## Selecting among crystals that contain indium by effective hole mass

This section identifies which of 12 crystals that contain indium reaches an effective hole mass of 0.265 mₑ to within 0.060 mₑ. Each candidate is calculated in turn with PBEsol in VASP. Values of minimum direct gap for all candidates, known from earlier calculations, are collected in the table below.

| candidate | minimum direct gap (eV) |
|---|---|
| InAlN2 (P4/mmm) | 2.41 |
| Al4In2As3P3 (Cm) | 1.52 |
| Rb2ScInF6 (Fm-3m) | 3.63 |
| Al2In3As3P2 (Cm) | 0.81 |
| Ca3In2P4 (Pnnm) | 0.70 |
| Al3In2B3N8 (Pm) | 1.88 |
| Al3GaIn2P6 (P-4m2) | 1.54 |
| Al5InN6 (P4/mmm) | 3.43 |
| ScAlInN3 (Imm2) | 2.04 |
| ScInN2 (I-42d) | 2.31 |
| GaInC3N6 (R3c) | 2.03 |
| Al6InN7 (R-3m) | 3.31 |

Earlier results for crystals that contain indium link a larger minimum direct gap to a larger effective hole mass in most cases, and the candidates are chosen accordingly.

For ScAlInN3, the first candidate, the effective hole mass comes out as 0.518 mₑ.

This is above the target, so a crystal with a smaller minimum direct gap is next: Al3GaIn2P6, with 1.54 eV. It gives 0.259 mₑ.

It is the crystal that was looked for, and the search ends here.